Which pressure yields the wanted lattice parameter c in Ti2N (I4_1/amd)

The goal is the pressure at which Ti2N (I4_1/amd) has a lattice parameter c of 8.35 Å, to within 0.01 Å. Each run uses CHGNet 0.3.0 in the chgnet package. Only 0, 2.5, 5 and 7.5 GPa are open to calculation.

Start at 0 GPa. This gives 8.56 Å. The value so far is too high. Since pressure usually shortens the lattice parameters, the next setting is 5 GPa. It gives 8.42 Å.

Assuming a straight line through the last two runs, the target falls at about 7.5 GPa. The nearest setting, 7.5 GPa, gives 8.36 Å. This is within the tolerance. The search ends.